For Mg2Zn5O7 (Cm), the biaxial strain in the (001) plane that gives a volume per atom of 11.69 Å³, within 0.03 Å³, is sought here with PBEsol in VASP. Calculations can be carried out only at the following settings: -2.4, -1.2, 0, +1.2 and +2.4 %.

A first run at 0 % yields 11.85 Å³. So far the result is too high, and stretching a crystal usually gives it more volume. This points to -1.2 % as the next setting, which yields 11.69 Å³. This is within the tolerance of the target, and the search ends.